### Tuning the maximum zone-centre phonon frequency without LO shift of GeSnO4 (Cmmm) by strain along [010] under uniaxial stress

This section determines the strain along [010] under uniaxial stress at which the maximum zone-centre phonon frequency without LO shift of GeSnO4 (Cmmm) reaches 775 cm⁻¹, within 4 cm⁻¹. The answer is obtained from LDA calculations in CP2K. The available runs are restricted to the settings -3, -1.5, 0, +1.5 and +3 %.

A first calculation at 0 % gives 792 cm⁻¹. The value is too high, but one run alone does not indicate the direction of change, so a second run follows at −3 %, giving 839 cm⁻¹.

A straight line through the last two runs reaches the target at about +1.1 %. The nearest available setting is +1.5 %, which gives 774 cm⁻¹. This meets the target within the tolerance, and the search is concluded.

A record of all runs, in the sequence performed, is given in the table below.

| strain (%) | max. phonon at Γ, no LO shift (cm⁻¹) |
|---|---|
| 0 | 792 |
| −3 | 839 |
| 1.5 | 774 |